### Solving for thickness of a film with (100) faces at a prescribed band gap of WO3 (P4/ncc)

For WO3 (P4/ncc), which thickness of a film with (100) faces gives a band gap of 1.0 eV within 0.1 eV? Calculations with vdW-DF-cx in SIESTA 5.4.2 decide. All structures were first relaxed with r2SCAN. Given: calculations can be carried out at 5.2, 7.9, 10.5 and 13.1 Å and at no intermediate or further setting.

The first run is at 5.2 Å and gives 2.8 eV. Since the first run already sat at an end of the range and came out too high, every remaining candidate lies on one side of it. Next: 10.5 Å. Result: 1.4 eV. Continuing in the same direction, to 13.1 Å: 1.0 eV. The target is 1.0 eV, and this result is within the tolerance. Total: three runs.

The following table gives every run above, in chronological order.

```
thickness (Å)  band gap (eV)
5.2                      2.8
10.5                     1.4
13.1                     1.0
```